The aim of this numerical experiment is to find the biaxial strain in the (0001) plane at which the mean nearest-neighbour distance of ZnBeTeSe (P3m1) reaches 2.380 Å, within 0.003 Å, using PBEsol calculations in GPAW 26.7.0. Within the present set of calculations, the setting can take only the values -3, -1.5, 0, +1.5 and +3 %, and values in between are not accessible.

Starting at 0 %, we obtain 2.397 Å. As the current result is too high and stretching a crystal usually moves its atoms apart, the search continues on the side this indicates, with -3 %. That run gives 2.363 Å. A linear estimate based on the two latest runs puts the target near -1.5 %. Running at -1.5 %, the nearest available setting, we obtain 2.380 Å. With 2.380 Å at -1.5 %, the target of 2.380 Å is met, and the search ends after three runs.